Which of 15 crystals of space group P3m1 that contain selenium has an effective electron mass of 0.45 mₑ, within 0.01 mₑ? To answer this, we calculate the effective electron mass with r2SCAN in the unnamed code, one candidate at a time. We begin with what is already known. Earlier calculations provide the band gap for every candidate, and these values are collected here.

| candidate | band gap (eV) |
|---|---|
| MgCdHgSe3 | 0.657 |
| BeCd2Se3 | 1.402 |
| Zn3CdTe3Se | 0.701 |
| Zn2BeSe2S | 2.534 |
| Cd6TeSe5 | 0.496 |
| ZnCd5Se3S3 | 1.101 |
| NaLiSe2 | 0.709 |
| Sr3SiSe | 0.879 |
| Mg2Pb2TeSe3 | 1.696 |
| ZnPbTeSe | 0.965 |
| Mg4TeSe2S | 2.236 |
| Zn2Cd2Te3Se | 0.651 |
| MgCd5Te4Se2 | 0.914 |
| Mg6TeSe5 | 2.257 |
| ZnBeTeSe | 1.843 |

Earlier results for crystals of space group P3m1 that contain selenium show that those with a larger band gap mostly have a larger effective electron mass, and this guides the choice of candidates.

1. The first candidate is Mg2Pb2TeSe3, with an effective electron mass of 0.65 mₑ.
2. Too high. Sr3SiSe, with a smaller band gap of 0.879 eV, comes next. It yields 0.45 mₑ.

This crystal therefore meets the target, and the search stops after two runs.